Rh2Ir (CdI2 type): adjusting biaxial strain in the (0001) plane to reach a required mean nearest-neighbour distance

In this example, runs with PET-MAD-S 1.6 in UPET are made at different settings of biaxial strain in the (0001) plane until the mean nearest-neighbour distance of Rh2Ir (CdI2 type) lies within 0.003 Å of 2.678 Å. The setting can take only the values -2.4, -1.6, -0.8 and 0 %, and each run uses one of these.

We begin at 0 %, which yields 2.699 Å.

So far the value is too high. It is known that stretching a crystal usually moves its atoms apart. The search therefore moves to -0.8 %, with the result 2.680 Å.

The result lies within the tolerance of the target value, and the search stops after two runs.